The search covers 13 crystals of four elements, looking for one with a volume per atom of 20.8 Å³, within 0.6 Å³. Each candidate is calculated separately with PBE in SIESTA.

What is known in advance is the mean atomic mass of each candidate, given in the following table.

| candidate | structure | mean atomic mass (u) |
|---|---|---|
| LiY3Hg2Pd2 | R-3m | 110.96 |
| ZrCrCN | Cm | 42.31 |
| Ba2ScBiO6 | P4/mmm | 62.46 |
| BaMgFeH6 | F-43m | 24.84 |
| TaMoCN | P3m1 | 75.73 |
| Ti2WCN2 | Imm2 | 53.27 |
| InNiAuSn | P3m1 | 122.30 |
| Nb2RuWO8 | Cmm2 | 49.89 |
| AlInAsP | P3m1 | 61.92 |
| CaLuAl4Ge4 | P2/m | 61.35 |
| HfSnPbC | P3m1 | 129.10 |
| Cd3TeSeS | Cc | 95.98 |
| Mg2SiGeN4 | I-4 | 25.67 |

The search is guided by earlier results for crystals of four elements, in which a higher mean atomic mass usually came with a larger volume per atom.

The search starts with TaMoCN, whose volume per atom turns out to be 10.8 Å³.

The result is too low. Aiming higher, we pick a candidate with a higher mean atomic mass, namely HfSnPbC with 129.10 u, and obtain 22.3 Å³.

A straight line through the last two results puts the target at a mean atomic mass of about 122.14 u. Of the crystals left, InNiAuSn comes nearest, at 122.30 u, and gives 20.4 Å³.

That is close enough to the target to end the search, after three runs, with this crystal.